**Mean nearest-neighbour distance of GeBi4Te7 (P-3m1) against pressure, aiming for a target value**

Runs with rev-vdW-DF2 in VASP are used to pin down the pressure at which the mean nearest-neighbour distance of GeBi4Te7 (P-3m1) equals 3.027 Å, to within 0.003 Å. Only 0, 1, 2, 3 and 4 GPa are on offer as run settings.

A first calculation at 1 GPa comes out at 3.068 Å. 2 GPa was chosen next because pressure usually brings the atoms closer together and the last value was too high. It comes out at 3.054 Å. A straight line through the last two runs reaches the target at about 3.9 GPa. The nearest setting available is 4 GPa, which gives 3.028 Å. That is within the tolerance of the target, so the search stops here after three runs.